For SiO2 (C222_1), the strain along [100] under uniaxial stress is to be found at which the uniaxial stress comes to -0.76 GPa, with a tolerance of 0.20 GPa. The runs are done with Tersoff in LAMMPS. The runs are restricted to -2.4, -1.2, +1.2 and +2.4 %.

The search is started at +2.4 %, where 1.75 GPa results.
It is known that more stretching needs more tensile stress. With the current value too high, the search was therefore moved to +1.2 %, which gave 0.87 GPa.
The linear estimate from the last two runs is about -1.0 %. At -1.2 %, the closest setting available, -0.86 GPa is obtained.
The result lies close enough to the target, and no further runs are needed. In total, three runs were made.